At which biaxial strain in the (11-20) plane does the volume per atom of MgCN2 (R-3m) come to 11.39 Å³? The answer is found by calculations with MACE-MPA-0 in MACE 0.3.16. A deviation of up to 0.01 Å³ is accepted. Calculations are restricted to the settings -1.5, -1, -0.5 and 0 %.

Run one uses 0 %. It yields 11.52 Å³. The value so far is too high. Since stretching a crystal usually gives it more volume, the next setting is taken from the side this points to. That setting is -1 %. It gives 11.38 Å³. This meets the tolerance. The workflow ends the search. Interpolation gives about -0.929 % as the setting for exactly 11.39 Å³.